Which of these 13 crystals of two elements has a minimum direct gap of 1.018 eV, within 0.100 eV? We find out by calculating one candidate after another with PBE+SOC in FLEUR. Structure relaxation was done separately, with PBEsol. The table lists the known mean atomic mass of each candidate.

| candidate | mean atomic mass (u) |
|---|---|
| GeTe (R3m) | 100.1 |
| KBr (rock salt) | 59.5 |
| TlI (rock salt) | 165.6 |
| ZnSe (wurtzite) | 72.2 |
| TiO2 (P4_2/mnm) | 26.6 |
| LuF3 (P-3m1) | 58.0 |
| ZnTe (zinc blende) | 96.5 |
| SrS (rock salt) | 59.8 |
| CdS (zinc blende) | 72.2 |
| ZrO2 (I4_1/amd) | 41.1 |
| CsBr (rock salt) | 106.4 |
| ZnTe (wurtzite) | 96.5 |
| Y2O3 (P-3m1) | 45.2 |

For crystals of two elements, earlier results point one way: a higher mean atomic mass mostly comes with a smaller minimum direct gap. The choice of candidate follows this.

Y2O3 first. Its minimum direct gap is 4.680 eV.

Since that is too high, we pick a crystal with a higher mean atomic mass, namely GeTe at 100.1 u. It gives 0.485 eV.

Since that is too low, we pick a crystal with a lower mean atomic mass, namely ZnTe (wurtzite) at 96.5 u. It gives 1.063 eV.

This is the crystal that was sought, with a value matching 1.018 eV.